The question is which of 13 crystals that contain oxygen has a refractive index of 2.9, within 0.1. The refractive index is calculated one candidate at a time with LDA in VASP 6.6.1. Earlier calculations give the minimum direct gap for every candidate. The following table lists them.

```
candidate,structure,minimum direct gap (eV)
YAlO3,R-3c,5.113
TaAlSiGeO8,I-4m2,4.127
TiO2,rutile,1.823
HfO2,P3_121,4.439
HfSnO4,Cmmm,2.421
SiO2,P4_2/mnm,5.672
TiSnPb2O6,I4/m,2.314
MgO,P6_3/mmc,3.482
K2CdSe2O6,R-3m,4.149
LiO,P6_3/mmc,2.209
BaNaZrTaO6,F-43m,2.636
SiPbO3,cubic perovskite,3.046
SrCaSn2O6,Imm2,2.437
```

Within crystals that contain oxygen, the minimum direct gaps and refractive indices from earlier results mostly move in opposite directions. A larger minimum direct gap thus points to a lower refractive index. This guides which candidate is tried next. The first candidate is HfO2. Its refractive index comes out as 1.6. The value is below the target. The next candidate needs a smaller minimum direct gap. LiO has 2.209 eV and gives 1.8. Too low, so we move to a smaller minimum direct gap. The candidate is TiO2, at 1.823 eV. The calculation yields 2.8. TiO2 gives 2.8, which meets the target. Three runs were made in all.